# Candidates for a target density among crystals of space group P312

Sought: a crystal, out of 15 crystals of space group P312, whose density is within 0.100 g/cm³ of 4.445 g/cm³. Method: PBE. Program: VASP 6.6.1. One candidate per run.

For all candidates the mean atomic mass is available in advance, as listed below.

\begin{tabular}{lr}
\hline
candidate & mean atomic mass (u) \\
\hline
LaTiTaO6 & 51.5 \\
Mn3ZnCd2Te6 & 101.7 \\
LiNiBrO6 & 26.8 \\
KAuSeO6 & 45.7 \\
PbSbAsO6 & 55.5 \\
TiAl10W & 41.8 \\
ScGaCu2O4 & 38.2 \\
CdMoSnO6 & 47.0 \\
LaZrTaO6 & 56.3 \\
BaGaAgF6 & 47.7 \\
NbAl7Rh3W & 64.5 \\
Si3GeO8 & 23.7 \\
NbGeAsO6 & 37.4 \\
SrGeTeSe6 & 84.6 \\
TaPbAsO6 & 62.1 \\
\hline
\end{tabular}

Trend for crystals of space group P312 from earlier results: higher mean atomic mass, mostly higher density. The search follows this trend.

1. Starting with NbAl7Rh3W gives 7.024 g/cm³.
2. The value is above the target. The next candidate, Si3GeO8, has a lower mean atomic mass (23.7 u) and gives 2.366 g/cm³.
3. Linear estimate from the last two points: target at a mean atomic mass of about 41.9 u. Closest remaining candidate: TiAl10W, at 41.8 u. Result: 4.374 g/cm³.

This crystal satisfies the tolerance for the target value 4.445 g/cm³, which ends the search after three runs.